**Matching a desired elastic constant C11 across crystals of space group Pm-3n that contain molybdenum**

The aim was to identify, among 8 crystals of space group Pm-3n that contain molybdenum, a crystal whose elastic constant C11 is 422.15 GPa to within 3.00 GPa, with each candidate calculated in turn by PET-OMat-S in UPET.

Table entries below give the formation energy of each candidate as known from earlier calculations.

\begin{tabular}{lr}
\hline
candidate & formation energy (eV/atom) \\
\hline
MoGe3 & 0.2510 \\
AlMo3 & -0.2079 \\
TiMo3 & 0.0060 \\
Mo3Ge & -0.1596 \\
CoMo3 & 0.0602 \\
AgMo3 & 0.4115 \\
Mo3Si & -0.3292 \\
PtMo3 & -0.1268 \\
\hline
\end{tabular}

For crystals of space group Pm-3n that contain molybdenum, earlier results indicate that the elastic constant C11 is mostly lower where the formation energy is higher. We use this to guide the choice. We began with AgMo3, whose elastic constant C11 comes out as 340.33 GPa. As the result is too low, CoMo3 was taken next because of its lower formation energy, 0.0602 eV/atom, and it gives 423.22 GPa. This crystal is therefore the one that was looked for, and the search ends after two runs.